To find which of 12 films that contain scandium reaches a density of states near the Fermi level of 1.007 states/eV per atom within 0.030 states/eV per atom, we ran r2SCAN calculations in VASP, one candidate at a time.

Each candidate's mean nearest-neighbour distance had been calculated earlier. These values are given below.

```
candidate        crystal structure                     film  mean nearest-neighbour distance (Å)
ScCu2IN2(11-20)              P-6m2                    4.8 Å                               2.0552
ScAg(110)                CsCl type                    7.2 Å                               2.8848
ScTi2N3(010)                  Immm                    6.4 Å                               2.0967
ScS(110)                 rock salt                    7.3 Å                               2.5393
Sc2AlSi2(100)               P4/mbm                   16.4 Å                               2.5496
ScAuSi(11-20)                P-6m2                    6.3 Å                               2.5929
MgSc2Ga2(100)               P4/mbm                   10.8 Å                               2.7328
ScZn(110)                CsCl type                   11.7 Å                               2.8591
LiSc2Pt(110)               Heusler                    6.9 Å                               2.7975
ScAgGe(10-10)                P-62m                   13.8 Å                               2.6888
Sc3Al(0001)               P6_3/mmc                    9.9 Å                               3.0195
LiSc(0001)                       –  10 Å, Sc at the surface                               3.0527
```

Earlier results had shown that, for films that contain scandium, the mean nearest-neighbour distance and density of states near the Fermi level mostly rise together, a larger mean nearest-neighbour distance going with a higher density of states near the Fermi level. This informed the choice. A first calculation for ScTi2N3(010) gave 0.375 states/eV per atom. This was too low, so a crystal with a larger mean nearest-neighbour distance came next: ScAgGe(10-10), whose mean nearest-neighbour distance is 2.6888 Å. It gave 0.380 states/eV per atom. The value was below the target. We moved to a larger mean nearest-neighbour distance and took Sc3Al(0001) (3.0195 Å), which gave 1.445 states/eV per atom. Joining the last two results by a straight line gave a mean nearest-neighbour distance of about 2.8835 Å. We took ScAg(110), the nearest remaining candidate at 2.8848 Å, and got 1.024 states/eV per atom. The target was met by ScAg(110) at 1.024 states/eV per atom.